### Which of the crystals of three elements has the wanted density

Search over 12 crystals of three elements. Target density: 10.15 g/cm³ within 0.30 g/cm³. Each candidate is a separate MACE-MPA-0 calculation in MACE. Known mean atomic mass of each candidate:

```
candidate         structure  mean atomic mass (u)
LaTiO3     cubic perovskite                    47
Pt4SbAs7                 R3                   119
NbVN                   P3m1                    53
Zr2NiPt              P2_1/m                   109
Co3PdSi8               Cmmm                    42
GdHgPb             P6_3/mmc                   188
WMoGe2                P-3m1                   106
Co4SiGe3                 R3                    60
NaMoS3     cubic perovskite                    43
Zr2SiGe3                 Cm                    71
TiTaMo2                Cmm2                   105
AlIn2As3              I-4m2                    80
```

The search relies on earlier results for crystals of three elements. In these, the density is mostly higher where the mean atomic mass is higher.

The first candidate is Zr2SiGe3. Its density comes out as 6.66 g/cm³.

The value is too low, so the search moves to a higher mean atomic mass. Pt4SbAs7 has 119 u, and its result is 10.35 g/cm³.

The target was 10.15 g/cm³. This crystal meets it. No further candidates are needed.